The goal is a uniaxial stress of 4.608 GPa for TaNb3CN3 (Pmm2), give or take 0.500 GPa. The question is what strain along [001] under uniaxial stress gets there. We use PBE calculations in CP2K 2026.2 to find out. Runs were possible at a fixed set of settings only. These were -1, -0.5, +0.5 and +1 %.

The search begins at −0.5 %, with a result of −2.322 GPa. The current value is too low. Here the physics helps, since more stretching needs more tensile stress. The next setting is therefore +0.5 %. It gives 2.221 GPa. Fitting a straight line to the last two runs gives about +1.03 %. So the next run is at +1 %. It gives 4.391 GPa. That meets the target of 4.608 GPa, so the search is over.